Calculations with PET-MAD-S 1.6, performed in UPET for one candidate at a time, are used to find which of 11 crystals that contain indium has a Young's modulus of 92.89 GPa to within 6.00 GPa.

The candidates and their mean nearest-neighbour distance, as known from earlier calculations, are given in the table below.

```json
[
  {"candidate": "Sr2AlInSn2", "structure": "P6_3mc", "mean nearest-neighbour distance (Å)": 3.01},
  {"candidate": "In8SbAsP6", "structure": "Cm", "mean nearest-neighbour distance (Å)": 2.57},
  {"candidate": "InN", "structure": "wurtzite", "mean nearest-neighbour distance (Å)": 2.16},
  {"candidate": "Al3GaInAs5", "structure": "R3m", "mean nearest-neighbour distance (Å)": 2.47},
  {"candidate": "InAuPd2Sn", "structure": "P3m1", "mean nearest-neighbour distance (Å)": 2.70},
  {"candidate": "AlIn2As2N", "structure": "P3m1", "mean nearest-neighbour distance (Å)": 2.27},
  {"candidate": "Lu2InN3", "structure": "P-3m1", "mean nearest-neighbour distance (Å)": 2.34},
  {"candidate": "Ga2In3Sb4As", "structure": "Cm", "mean nearest-neighbour distance (Å)": 2.65},
  {"candidate": "AlGaIn2N4", "structure": "P3m1", "mean nearest-neighbour distance (Å)": 1.99},
  {"candidate": "In2Ag2SeS3", "structure": "C2", "mean nearest-neighbour distance (Å)": 2.51},
  {"candidate": "AlIn6P7", "structure": "R3m", "mean nearest-neighbour distance (Å)": 2.51}
]
```

For crystals that contain indium, earlier results indicate that the Young's modulus is mostly lower where the mean nearest-neighbour distance is larger. This trend is used to choose the next candidate. Starting with AlIn6P7, one obtains a Young's modulus of 82.40 GPa. The value is below the target. A smaller mean nearest-neighbour distance is therefore sought, and Al3GaInAs5 (2.47 Å) is calculated next, giving 91.81 GPa. Accordingly, this is the crystal sought, and the search is concluded.